# Locating the target surface energy in a screen of films that contain aluminium

This report tracks a search among 11 films that contain aluminium for a surface energy of 1.30 J/m² within 0.02 J/m², using EAM in LAMMPS, one candidate per run.

Earlier calculations have already provided the mean nearest-neighbour distance of every candidate:

| candidate | crystal structure | film | mean nearest-neighbour distance (Å) |
|---|---|---|---|
| Al2Ni(100) | C2/m | 6.4 Å | 2.58 |
| Al3Ag(001) | P2/c | 12.1 Å | 2.81 |
| AlCuAg2(11-20) | P3m1 | 7.1 Å | 2.66 |
| AlAg(11-20) | R-3m | 8.7 Å | 2.78 |
| AlCu3(010) | P2_1/m | 6.7 Å | 2.52 |
| Al5CoNi4(110) | P4/m | 4.6 Å | 2.44 |
| Al2Cu3(001) | C2/m | 4.2 Å | 2.48 |
| ZrAl3(100) | I4/mmm | 5.9 Å | 2.89 |
| Zr2Al(101) | I4/mcm | 4.2 Å | 2.92 |
| TiAl2(001) | I4_1/amd | 6.0 Å | 2.79 |
| AlMo3(010) | Immm | 4.4 Å | 2.72 |

In earlier results for films that contain aluminium, the surface energy is mostly lower where the mean nearest-neighbour distance is larger. This is used to pick candidates.

We start with AlCu3(010). Its surface energy comes out as 1.50 J/m². Too high. We move to a larger mean nearest-neighbour distance and take Al2Ni(100) (2.58 Å), which gives 1.29 J/m². The target of 1.30 J/m² is met, and the search ends with this crystal.